### Setting the strain along [001] under uniaxial stress to get the target volume per atom for Cd3Pd (Cu3Au type)

To see where the volume per atom of Cd3Pd (Cu3Au type) comes to 17.98 Å³ within 0.01 Å³, I varied the strain along [001] under uniaxial stress and calculated each case with PBEsol in the unnamed plane-wave code. Of all the settings, only -3, -1.5, 0, +1.5 and +3 % are open to me for runs.

At 0 %, the first result was 18.01 Å³.

The last result was too high, and since stretching a crystal usually gives it more volume, -1.5 % was the sensible next setting. That run gave 17.99 Å³. This is close enough to 17.98 Å³, and the search ended with that run.